**Identification of a crystal with a given minimum direct gap among crystals of three elements**

Among 12 crystals of three elements, we seek a crystal whose minimum direct gap equals 1.04 eV to within 0.09 eV. Candidates are calculated one after the other with rev-vdW-DF2, using VASP.

The candidates are listed below with their mean atomic mass, which is known beforehand.

| candidate | structure | mean atomic mass (u) |
|---|---|---|
| BiIO | P4/nmm | 117.3 |
| Mo4Te7Se | Pm | 113.0 |
| Hf2SnS6 | C2/m | 74.2 |
| MgGeO3 | R-3 | 29.0 |
| WMoSe4 | Cc | 99.3 |
| WMo3O8 | P-6m2 | 50.0 |
| ScPdSb | half-Heusler | 91.0 |
| Hf3Si3N8 | R-3m | 52.3 |
| ZnGeO2 | P4mm | 42.5 |
| GaH2N | P3m1 | 21.4 |
| AlB7N8 | Amm2 | 13.4 |
| WMoS4 | Pmmn | 68.0 |

The selection relies on a trend found earlier for crystals of three elements: a higher mean atomic mass mostly accompanies a smaller minimum direct gap.

For ZnGeO2, the first candidate, the calculation gives 2.06 eV.

The result exceeds the target. The next candidate is therefore Hf2SnS6, whose mean atomic mass is higher at 74.2 u. Its result is 1.27 eV.

A linear estimate from the last two results puts the target near a mean atomic mass of 83.4 u. The closest remaining candidate is ScPdSb, with 91.0 u, which yields 1.14 eV.

Joining the two most recent results by a straight line indicates a mean atomic mass of about 103.9 u. Among those left, WMoSe4 (99.3 u) lies nearest and gives 1.06 eV.

Since this crystal matches the target of 1.04 eV, the search concludes with it.